**Tuning the lattice parameter a of Ti2MnFeO6 (R3) by changing the pressure**

We searched for the pressure at which Ti2MnFeO6 (R3) had a lattice parameter a of 5.108 Å, allowing a deviation of 0.002 Å. All runs used r2SCAN in the unnamed code. We could only run calculations at 0, 1.5, 3 and 4.5 GPa, so we limited the search to these settings.

The first run, at 0 GPa, gave 5.131 Å. At this point the value was too high. We knew that pressure usually shortens the lattice parameters, so we chose 3 GPa as the next setting, on the side that this pointed to. It gave 5.109 Å. That result fell within the tolerance of the target, and we ended the search after two runs.